The task is to identify which of 14 point defects in crystals that contain silver has a gap between filled and empty levels within 0.10 eV of 1.32 eV, calculating the gap between filled and empty levels with HSE06 in VASP for one candidate at a time. For each candidate, the change in volume per atom is known from earlier calculations:

\begin{tabular}{lrrr}
\hline
candidate & crystal structure & defect & change in volume (\%) \\
\hline
Ga2CuAgTe2Se2 & C2 & Sb-doped, cell of 40 atoms & 0.15 \\
AgCSN & Pnnm & 25\% Se & 3.01 \\
AlAgS2 & P3m1 & 12.5\% Te & 6.02 \\
CdCuAgSiTe4 & I-4 & Au-doped, cell of 40 atoms & -1.50 \\
Mg2AlAgS4 & I-42m & Fe-doped, cell of 64 atoms & -0.29 \\
InAgO2 & R-3m & Hg-doped, cell of 28 atoms & 1.20 \\
AgInTe2 & P-4m2 & Si-doped, cell of 32 atoms & -0.90 \\
CuAgHgGeTe4 & I-4 & Na-doped, cell of 40 atoms & 1.44 \\
AgGaS2 & I-42d & 25\% In & 3.47 \\
Mg2AlAgTe4 & I-42m & Sb-doped, cell of 40 atoms & 0.12 \\
VAg3Te4 & P-43m & Na-doped, cell of 32 atoms & 3.62 \\
AlAgO2 & P6\_3/mmc & 6.25\% S & 4.21 \\
InAgSe2 & I-42d & P-doped, cell of 40 atoms & -0.90 \\
ScZrAgSe4 & Imma & Te-doped, cell of 56 atoms & 0.67 \\
\hline
\end{tabular}

For point defects in crystals that contain silver, earlier results indicate that the gap between filled and empty levels is mostly larger where the change in volume per atom is larger. The choice of candidates follows this trend.

The search begins with Na-doped CuAgHgGeTe4, which gives 0.00 eV.

That is too low, so a crystal with a larger change in volume per atom comes next: Na-doped VAg3Te4, with a change in volume per atom of 3.62 %. It gives 1.31 eV.

This is the crystal the search was looking for.